# Finding the strain along [0001] under uniaxial stress for a target maximum zone-centre phonon frequency without LO shift in GeTe (R3m)

At which strain along [0001] under uniaxial stress does the maximum zone-centre phonon frequency without LO shift of GeTe (R3m) come to 133.5 cm⁻¹, within 0.9 cm⁻¹? This is answered with calculations in GPAW 26.7.0, using PBEsol. The available settings are limited to -1.2, 0, +1.2 and +2.4 %.

The search starts at -1.2 %. The result is 116.2 cm⁻¹. The first run was made at a setting at one end of the range, and its value was too low, so only settings on one side remain. The next run therefore uses 0 %, which gives 122.3 cm⁻¹. A linear estimate from the last two runs puts the target near +2.2 %. The closest setting that can be used is +2.4 %. The run there gives 133.4 cm⁻¹. The result falls inside the tolerance. The search is complete.